Among 10 crystals that contain silicon, I search for a Young's modulus of 80.1 GPa within 10.0 GPa, using PET-OMAD-S in UPET 0.3.1 for one candidate after another. The table gives the volume per atom of each candidate, taken from earlier calculations.

| candidate | structure | volume per atom (Å³) |
|---|---|---|
| Ti2SiGe | P2/m | 14.80 |
| BaLaSi4 | P6/mmm | 22.60 |
| NbSiGeC | P3m1 | 16.12 |
| TaWSi2C4 | I-4 | 11.84 |
| VW2Si6 | Fmmm | 13.12 |
| Zr3Si3N8 | P31c | 13.46 |
| MoSiO4 | Cmmm | 9.31 |
| HfTi2MoSi8 | Pm | 14.34 |
| HfMo2Si6 | C222 | 14.02 |
| TaSi5C6 | R3 | 10.99 |

My choice was guided by earlier results for crystals that contain silicon. In these, a larger volume per atom mostly comes with a lower Young's modulus.

The first candidate is Zr3Si3N8, with a Young's modulus of 104.3 GPa. That is too high, so I take a crystal with a larger volume per atom next: HfMo2Si6, with 14.02 Å³. It gives 292.0 GPa. The result for HfMo2Si6 moved away from the target, against the rule of thumb, so the volume per atom is not all that counts. I continue the search. Since the value is above the target, I choose BaLaSi4, whose volume per atom is larger at 22.60 Å³. Its result is 75.4 GPa. It matches the target of 80.1 GPa, so the search ends with this crystal.